This search goes through 12 crystals of space group Imm2 to find one with a maximum zone-centre phonon frequency without LO shift of 291.5 cm⁻¹ within 20.0 cm⁻¹. The calculations use PET-OMAD-S in UPET 0.3.1, one crystal at a time. For all candidates, the mean atomic mass is known in advance. The values are as follows.

| candidate | mean atomic mass (u) |
|---|---|
| Al5AsP4 | 33 |
| Hg3TeSeS | 140 |
| NaLiC2 | 13 |
| Zr3Ge4Sn2C | 81 |
| In3SbAsP | 95 |
| Mg3Se2S | 44 |
| Al2Ga2InP5 | 46 |
| Cd2HgSe2S | 103 |
| VWN2 | 66 |
| AlIn2Sb3 | 104 |
| Al3AsPN | 33 |
| AlGaInAs3 | 73 |

Since earlier results for crystals of space group Imm2 show that a higher mean atomic mass mostly goes with a lower maximum zone-centre phonon frequency without LO shift, the mean atomic mass serves as a guide in this search.

The search begins with AlGaInAs3. Its calculated maximum zone-centre phonon frequency without LO shift is 352.6 cm⁻¹. This is too high, so a crystal with a higher mean atomic mass is next: Zr3Ge4Sn2C, whose mean atomic mass is 81 u. It gives 499.9 cm⁻¹. For Zr3Ge4Sn2C the value moved the wrong way, which shows that the mean atomic mass is not the only factor. The search continues from here. To bring the value down, we go to a higher mean atomic mass. The candidate In3SbAsP, at 95 u, gives 286.4 cm⁻¹. This crystal is the one sought, and the search ends with three runs in total.